We want the maximum atomic spin moment of MnNi (CsCl type) to be 3.225 μB, within 0.005 μB, and vary the pressure to get there. The calculations use PBEsol in Quantum ESPRESSO 7.5. Only the following settings can be run: 0, 5, 10 and 15 GPa.

At 0 GPa the result is 3.334 μB. Next run: 5 GPa, which gives 3.292 μB. It was chosen because the first run used a setting at one end of the range and gave too high a value, so all remaining candidates lie on one side. The linear estimate from the last two runs is about 13.0 GPa. The nearest setting that can be used is 15 GPa. It gives 3.225 μB. With this, the target 3.225 μB is met within the tolerance. The search is complete.